Share of Zn replaced by Mg as a means to set the volume per atom of ZnO (rock salt)

The target is a volume per atom of 9.96 Å³ ± 0.03 Å³ for ZnO (rock salt). The required share of Zn replaced by Mg is found from MACE-MPA-0+D3(BJ) runs in MACE 0.3.16. Calculations are available only at 0, 25, 50, 75 and 100 %.

Starting at 100 % gives 9.33 Å³. The opening run at an extreme setting came out too low, which leaves settings on one side only. At 50 %, the value is 9.68 Å³. Linear estimation puts the target at about 10 %. The nearest setting available is 0 %, giving 9.95 Å³. This meets the target of 9.96 Å³ within tolerance, ending the search after three runs.